Finding the pressure that gives LaCuO2 (R-3m) the wanted lattice parameter c

The goal is to find the pressure at which the lattice parameter c for LaCuO2 (R-3m) comes to 17.0111 Å, within 0.0300 Å. I ran PBE+U calculations in SIESTA at several settings. Only 0, 4, 8 and 16 GPa are available as settings for the runs, so intermediate values can't be checked directly.

Starting at 0 GPa, the result is 17.3011 Å. The current value is too high, and pressure usually shortens the lattice parameters. That makes 8 GPa the sensible next step. It gave 17.0093 Å. This one is inside the tolerance, which ends the search. Between the calculated settings, interpolation puts exactly 17.0111 Å at around 7.95 GPa.